A target mean nearest-neighbour distance among crystals of three elements

We search 11 crystals of three elements for a mean nearest-neighbour distance of 2.97 Å, with a tolerance of 0.05 Å. Candidates are calculated one by one using SevenNet-l3i5 in SevenNet.

The following table gives the known mean atomic mass for each candidate.

```
candidate,structure,mean atomic mass (u)
Mg2AgSn2,I4_1/amd,79
AlBN2,Cm,16
HfTa2Si6,C222,79
MnCoSb,half-Heusler,79
CeAgSn,P6_3mc,122
TaGa6W,C2/m,98
MgTi2O4,spinel,26
LaRu2Si2,I4/mmm,79
Hf3GeO8,Pmm2,61
WPO5,Pnma,42
In2AuSn2,C222,133
```

Among crystals of three elements, a higher mean atomic mass has mostly gone with a larger mean nearest-neighbour distance in earlier results. The search uses this to choose candidates. First we calculate LaRu2Si2: the mean nearest-neighbour distance is 2.57 Å. We need a higher value and therefore a higher mean atomic mass. The next candidate, TaGa6W (98 u), yields 2.67 Å. The value is too low. CeAgSn, with a higher mean atomic mass of 122 u, comes next and gives 2.97 Å. The search ends with this crystal, which meets the target after three runs.